The lattice parameter c of Al2GaInN4 (I-4) as a function of pressure: locating a target value

We want to find the pressure at which Al2GaInN4 (I-4) has a lattice parameter c of 9.01 Å, to within 0.01 Å. The calculations are done with PBEsol in the unnamed plane-wave code. No settings other than 0, 2.5, 5, 7.5 and 10 GPa can be used for a run.

At 0 GPa, the first calculation gives 9.06 Å.

Known from physics: pressure usually shortens the lattice parameters. With the current value too high, the search moves to 5 GPa and obtains 8.97 Å.

Drawing a straight line through the last two results, we expect the target near 2.8 GPa. The closest setting we can use is 2.5 GPa. It gives 9.01 Å.

This lies within the tolerance around the target of 9.01 Å, so the search ends after three runs.